Among 12 crystals of space group Cm, a crystal with a longitudinal speed of sound of 3.5 km/s, within 0.1 km/s, is sought. The candidates are calculated individually with PET-MAD-S 1.6 in UPET. Previous calculations give the following mean nearest-neighbour distances for the candidates.

```json
[
  {"candidate": "Ga6Bi5Sb", "mean nearest-neighbour distance (Å)": 2.72},
  {"candidate": "Mg2Cd4Te5S", "mean nearest-neighbour distance (Å)": 2.69},
  {"candidate": "Ge4Te3Se", "mean nearest-neighbour distance (Å)": 2.71},
  {"candidate": "YAl4GaN6", "mean nearest-neighbour distance (Å)": 1.91},
  {"candidate": "Ti4TaW3C4", "mean nearest-neighbour distance (Å)": 2.10},
  {"candidate": "Ti2WMoO8", "mean nearest-neighbour distance (Å)": 1.86},
  {"candidate": "NaLi2Sc3N3Cl3", "mean nearest-neighbour distance (Å)": 2.29},
  {"candidate": "TiCu4GeSe3S3", "mean nearest-neighbour distance (Å)": 2.29},
  {"candidate": "HfTa2NbC4", "mean nearest-neighbour distance (Å)": 2.23},
  {"candidate": "Zr3HfSi4C8", "mean nearest-neighbour distance (Å)": 1.96},
  {"candidate": "Cs2Rb2Se3S3", "mean nearest-neighbour distance (Å)": 2.72},
  {"candidate": "Al2GaSb2N", "mean nearest-neighbour distance (Å)": 2.18}
]
```

The selection is guided by a trend seen in earlier results for crystals of space group Cm: those with a larger mean nearest-neighbour distance tend to have a lower longitudinal speed of sound. For the first candidate, HfTa2NbC4, the longitudinal speed of sound comes out as 6.1 km/s. Being too high, the last result points to a larger mean nearest-neighbour distance. Ge4Te3Se, with 2.71 Å, is calculated next and gives 3.2 km/s. A linear estimate places the target at a mean nearest-neighbour distance of about 2.66 Å. The closest remaining choice, Mg2Cd4Te5S with 2.69 Å, returns 3.5 km/s. This is the crystal that was sought, and the search ends here.